# Screening crystals of three elements for a target maximum zone-centre phonon frequency without LO shift

To find a maximum zone-centre phonon frequency without LO shift of 280.31 cm⁻¹ within 20.00 cm⁻¹ among 15 crystals of three elements, candidates are calculated one at a time with PBEsol in VASP.

Each candidate's mean atomic mass, already known, is listed in the table.

```
candidate	structure	mean atomic mass (u)
Sr2PBr	R-3m	71.53
Tl3IBr2	P-6m2	149.97
ZnGaAu	half-Heusler	110.69
NaBeBi	P6_3/mmc	80.33
BaHgS2	R-3m	100.51
AgAuSe	Cmcm	127.94
KNaTe	P4/nmm	63.23
Au5BrCl4	I4/mmm	120.66
RuBiO3	R3c	71.61
Zr2SN2	P-3m1	48.50
Hf3Sn3N8	R3	71.69
CuBiS2	I-42d	84.16
Sr2CaSe3	P-3m1	75.37
ZrGeO4	I-4m2	37.98
Mn2ZnAl	P4/mmm	50.56
```

Among crystals of three elements, a higher mean atomic mass has mostly gone with a lower maximum zone-centre phonon frequency without LO shift in earlier results. The choice is guided by this. We start with Tl3IBr2, whose maximum zone-centre phonon frequency without LO shift comes out as 108.64 cm⁻¹. Being too low, the result calls for a lower mean atomic mass. AgAuSe, with 127.94 u, gives 210.28 cm⁻¹. The straight line through the last two results reaches the target near a mean atomic mass of 112.76 u. The nearest candidate left is ZnGaAu (110.69 u), with 157.68 cm⁻¹. Contrary to the rule of thumb, the result moved away from the target with ZnGaAu. Factors other than the mean atomic mass play a role, and we go on. Being too low, the result calls for a lower mean atomic mass. CuBiS2, with 84.16 u, gives 287.08 cm⁻¹. After four runs, CuBiS2 meets the target with 287.08 cm⁻¹.